The question here is which pressure sets the volume per atom of HgTe (zinc blende) to 32.903 Å³, within 0.200 Å³, and we answer it with PBE+D3(BJ) calculations in CP2K 2026.2. Calculations are possible at 0, 2, 4, 6 and 8 GPa and at no intermediate or further settings.

We start at 0 GPa and obtain 35.593 Å³.

The current result is too high. It is known that pressure lowers the volume per atom. The search accordingly steps to 4 GPa, where the value becomes 32.855 Å³. This is close enough to the target of 32.903 Å³, which ends the search after two runs.